### In search of the right biaxial strain in the (001) plane: the maximum atomic spin moment of La2Mn3Ir3Ge4 (P2/m)

My question here is simple: what biaxial strain in the (001) plane brings the maximum atomic spin moment of La2Mn3Ir3Ge4 (P2/m) to 3.053 μB, give or take 0.020 μB? To find out, I ran r2SCAN calculations in the unnamed code. I used crystal structures that had already been relaxed with PBEsol. Only the following settings could be computed: -1.5, -0.75, 0, +0.75 and +1.5 %.

I started at 0 % and got 3.134 μB. The result is too high, and I do not yet know which way to turn. At +0.75 %, I get 3.225 μB. Fitting a straight line to the last two runs points to about −0.67 %. The nearest setting, −0.75 %, gives 3.064 μB. This is within the tolerance, so the search is over.

I have gathered all of these runs in the table that follows, listed in the order I ran them.

| strain (%) | max. spin moment of an atom (μB) |
|---|---|
| 0 | 3.134 |
| 0.75 | 3.225 |
| −0.75 | 3.064 |